The aim is an elastic constant C11 of 179.62 GPa, within 6.00 GPa, among 9 crystals of space group P3m1. Each candidate gets its own PBEsol calculation in VASP.

Known mean nearest-neighbour distances of the candidates, taken from earlier calculations:

```
candidate  mean nearest-neighbour distance (Å)
Ba2SbI                                    3.42
Rb2KNb3O9                                 2.07
AlWN2                                     1.89
ZnBeS2                                    2.16
In4SbAs3                                  2.66
SiGe3Sn2                                  2.52
Zn3HgTe4                                  2.65
CdHgTeSe                                  2.70
Si5Ge                                     2.36
```

Among crystals of space group P3m1, a larger mean nearest-neighbour distance has mostly gone with a lower elastic constant C11 in earlier results, so the choice is made with that in mind.

For In4SbAs3, the first candidate, the calculated elastic constant C11 is 82.72 GPa.

Since this falls short, a candidate with a smaller mean nearest-neighbour distance is chosen: Si5Ge (2.36 Å), which returns 178.10 GPa.

Close enough to 179.62 GPa. This crystal is the one, found after two runs.